At which strain along a shortest lattice vector under uniaxial stress does Bi2S3 (single layer) have a minimum direct gap of 1.450 eV? A deviation of up to 0.010 eV is accepted. The search uses PBE+D3 calculations run in Quantum ESPRESSO 7.5. Structures were not relaxed in this step. They had been relaxed beforehand with PBE. Calculations can be performed at 0, +1.5, +3 and +6 % and at no other setting.

Run 1: 0 %. Result: 1.489 eV.

Run 1 used the outermost setting. The value was above the target. Settings past this end do not exist. The search therefore continues inward with +3 %. This run gives 1.404 eV.

The last two results define a straight line. It meets the target near +1.4 %. The next run is at +1.5 %, the nearest available setting, and gives 1.455 eV.

The condition is fulfilled. No further runs are needed.